# Search over biaxial strain in the (10-10) plane for a target band gap in Mg2SiO4 (P-3m1)

For Mg2SiO4 (P-3m1), we look for the biaxial strain in the (10-10) plane that gives a band gap of 4.611 eV within 0.030 eV, using PBEsol calculations in VASP 6.6.1. We restrict the calculations to the settings -3, -1.5, 0, +1.5 and +3 %, since the setup admits no others.

Starting at −1.5 %, we find 4.825 eV.

This is too high, and one run does not show which way to go, so we make a second run at −3 %. It gives 4.939 eV.

A straight line through the two latest runs points to about +1.3 %. The closest available setting, +1.5 %, returns 4.515 eV.

A straight line through the last two runs reaches the target at about +0.5 %. The nearest available setting is 0 %, and it gives 4.681 eV.

Neither 0 % nor +1.5 % gives a result within the tolerance, although the target of 4.611 eV lies between them and no setting exists in between. The closer of the two is 0 % with 4.681 eV. Drawing a straight line between both results, we estimate +0.6 %.